Searching films that contain iodine for a crystal with a wanted electron affinity

Among 10 films that contain iodine, we look for an electron affinity of 2.6 eV, allowing 0.1 eV. Candidates are calculated one after another with PBE in VASP. For each candidate, the mean nearest-neighbour distance is already known from earlier calculations:

\begin{tabular}{lrrr}
\hline
candidate & crystal structure & film & mean nearest-neighbour distance (Å) \\
\hline
Bi4AsTe4I(010) & C2/m & 6.5 Å & 2.94 \\
KIO4(001) & I4\_1/a & 13.0 Å & 1.98 \\
AgIO4(110) & I-42m & 7.4 Å & 1.89 \\
SrLaI4(001) & C2/c & 6.2 Å & 3.24 \\
CsK2I3(110) & – & 10 Å, K at the surface & 3.83 \\
NaAlAsI(110) & Fmmm & 14.7 Å & 2.69 \\
Cs2PdI2F4(100) & C2/m & 4.4 Å & 2.36 \\
Li4IN(11-20) & R-3m & 3.9 Å & 2.07 \\
CdHgAsI(11-20) & R3m & 9.2 Å & 2.62 \\
KTlI2(110) & P4/mmm & 6.1 Å & 3.50 \\
\hline
\end{tabular}

For films that contain iodine, earlier results suggest that the electron affinity is mostly smaller where the mean nearest-neighbour distance is larger, and the search follows this trend.

Our first calculation, for Bi4AsTe4I(010), yields 4.8 eV. The value is above the target. The next candidate should have a larger mean nearest-neighbour distance. CsK2I3(110) has 3.83 Å, and it gives 2.3 eV. Drawing a straight line through the latest two results gives a mean nearest-neighbour distance of about 3.72 Å. We calculate KTlI2(110) (3.50 Å) and obtain 2.6 eV. With 2.6 eV, KTlI2(110) reaches the target of 2.6 eV. The search took three runs.